# Finding the thickness of a film with (100) faces that gives MgZnHgTe3 (Imm2) a chosen electron affinity

Calculations with PBEsol in the unnamed code are used to find the thickness of a film with (100) faces at which the electron affinity of MgZnHgTe3 (Imm2) comes to 3.567 eV, within 0.020 eV. The available runs cover 4.5, 6.7, 8.9 and 11.2 Å and nothing in between.

The first run, at 8.9 Å, gives 3.921 eV. That is too high, and a single run does not show which way to go, so a second run follows at 6.7 Å. It gives 3.864 eV.

Since the last step helped but fell short, the next run is at 4.5 Å, further in the same direction. It returns 3.559 eV. This result falls inside the tolerance, and the search stops here.